This section looks at the volume per atom of ScAuSn (half-Heusler). We look for the strain along [001] under uniaxial stress where it equals 23.659 Å³, within 0.020 Å³. All runs use RPBE in GPAW. Only the following settings are possible for the runs: -1.5, 0, +1.5 and +3 %.

We start at 0 %. The result is 23.546 Å³.

It is known that stretching a crystal usually gives it more volume. The current value is too low, so the next setting was +3 %. This run gave 23.781 Å³.

From the last two runs, a straight line puts the target near +1.4 %. We use +1.5 %, which is nearest. This gives 23.662 Å³.

This is within the tolerance, and the search is finished.